Looking among crystals of space group P-4m2 that contain phosphorus for one with the wanted lattice parameter a

Among 11 crystals of space group P-4m2 that contain phosphorus, I looked for one with a lattice parameter a of 4.2783 Å to within 0.0200 Å. The calculations were done with PBE+D3 in CP2K, one candidate at a time. The table below gives the known mean atomic mass of each candidate.

| candidate | mean atomic mass (u) |
|---|---|
| AlGa2InP4 | 50.6 |
| Mg2CdAsP | 53.4 |
| Ga2AsP | 61.3 |
| B2PN | 16.7 |
| In2SbP | 95.6 |
| Al2SbP | 51.7 |
| Mg2CdP2 | 44.6 |
| GaAlP2 | 39.7 |
| In2AsP | 83.9 |
| In2PN | 68.7 |
| GaIn3As2P2 | 78.2 |

What helps here is that, for crystals of space group P-4m2 that contain phosphorus, earlier results show a higher mean atomic mass mostly going with a larger lattice parameter a. I picked candidates on that basis.

The first candidate was GaIn3As2P2, with a lattice parameter a of 4.1891 Å.

The result lies below the target. The next candidate was In2AsP, with a higher mean atomic mass of 83.9 u, and it gave 4.2766 Å.

That matches the target of 4.2783 Å within the tolerance, so this is the crystal I was looking for. It took two runs to find it.